Adjusting the share of Si replaced by Ga to reach a target distance to the site's neighbours in NbWSi4 (C2/m)

Using r2SCAN in VASP, I searched for the share of Si replaced by Ga at which the distance to the site's neighbours of NbWSi4 (C2/m) equals 2.646 Å, within a tolerance of 0.002 Å. Only the settings 0, 4.17, 8.33 and 12.5 % can be run, and no values in between.

The calculation at 12.5 %, the first of the series, gave 2.677 Å. With the extreme setting of the first run giving too high a result, every remaining candidate lay on a single side of it. Of these, 4.17 % was tried next, and the calculation returned 2.672 Å. This was a step in the right direction but not a sufficient one, so I went on to 0 %. It gave 2.647 Å. As this is within the tolerance, no further runs were needed. The search took three runs in total.